Lattice parameter c of KBiF6 (P4_2/mcm) and the pressure required for a given value

The task is to find the pressure at which KBiF6 (P4_2/mcm) has a lattice parameter c of 8.566 Å, to within 0.060 Å. The answer is sought through PBEsol calculations in VASP. Runs can be performed only at 0, 2, 4 and 8 GPa.

A first run at 0 GPa gives 9.767 Å. The last value was too high, and pressure usually shortens the lattice parameters. Accordingly, 2 GPa is tried next and yields 9.304 Å. A straight line through the last two runs reaches the target at about 5.2 GPa. The nearest available setting, 4 GPa, gives 8.971 Å. Drawing a straight line through the two latest results gives roughly 6.4 GPa. The run is made at 8 GPa, the nearest available, and returns 8.535 Å. That result lies within the tolerance, and the search is complete.